## Search for a target minimum direct gap among crystals that contain zinc

To identify which of 8 crystals that contain zinc has a minimum direct gap of 1.19 eV within 0.04 eV, we compute the minimum direct gap of individual candidates sequentially with LDA in CP2K. The candidates and their known mean atomic mass are listed as follows.

| candidate | structure | mean atomic mass (u) |
|---|---|---|
| Zn6Te2SeS3 | Pmm2 | 68.55 |
| ZnGeP2 | I-42d | 49.99 |
| ZrZnO3 | R3c | 40.92 |
| Zn5CdTe6 | P31m | 100.41 |
| ZnAlGaO4 | R3m | 32.30 |
| ZnCdSe2 | P-4m2 | 83.93 |
| MgZnCd2S4 | R3m | 55.34 |
| ZnSnO2 | Cm | 54.02 |

Among crystals that contain zinc, previous calculations indicate that a higher mean atomic mass generally accompanies a smaller minimum direct gap, and the selection is made accordingly. For the first candidate, ZnAlGaO4, the calculation yields 1.96 eV. This result is too high, so a crystal with a higher mean atomic mass is chosen next: ZnGeP2, with a mean atomic mass of 49.99 u. It gives 1.23 eV. This identifies the crystal sought, and no further candidates need to be examined.